Among 13 crystals of space group R-3m, one with a minimum direct gap of 1.0 eV is sought. The tolerance is 0.1 eV. Calculations use PBE in Quantum ESPRESSO and cover one candidate per run. The crystal structures had been relaxed with PBEsol before these calculations. The table lists the known mean atomic mass of each candidate.

| candidate | mean atomic mass (u) |
|---|---|
| CdPb3S4 | 107.8 |
| YScAl2N4 | 30.5 |
| Pb4TeSe3 | 149.2 |
| LiAu3O2 | 105.0 |
| Sc3Al2N5 | 25.9 |
| CdPb3Se4 | 131.2 |
| Cu3AgO2 | 55.1 |
| YInN2 | 57.9 |
| KCu3O2 | 43.6 |
| RbIF2 | 62.6 |
| B6As | 20.0 |
| KInS2 | 54.5 |
| CdPb3Te4 | 155.6 |

Guide for the search: earlier results for crystals of space group R-3m. In these, the minimum direct gap is mostly smaller where the mean atomic mass is higher.

1. Run 1: CdPb3S4. Result: 0.6 eV.
2. The value lies below the target. So the next candidate should have a lower mean atomic mass. RbIF2 is chosen, at 62.6 u. Its result is 2.7 eV.
3. A straight line through the last two results puts the target at a mean atomic mass of about 99.2 u. Among those left, LiAu3O2 comes nearest, at 105.0 u. It gives 1.0 eV.

This is the crystal looked for. The search concludes.